The target is a volume per atom of 17.33 Å³ for MgS (rock salt), with a tolerance of 0.04 Å³. We vary the uniaxial strain along z and compute each setting with PBE in the unnamed code. Runs are possible only at -3, -2.5, -2, -1, -0.5, 0, +1.5, +2, +2.5 and +3 %, and the search therefore stays within this set.

The first run, at 0 %, gives 17.88 Å³. So far the value is too high. We know that stretching a crystal usually gives it more volume. The next run therefore uses -1 % and returns 17.70 Å³. The last two runs define a line that meets the target at roughly -3.06 %. We take the nearest setting, -3 %, and get 17.34 Å³. This is close enough to the target of 17.33 Å³, and the protocol ends after three runs.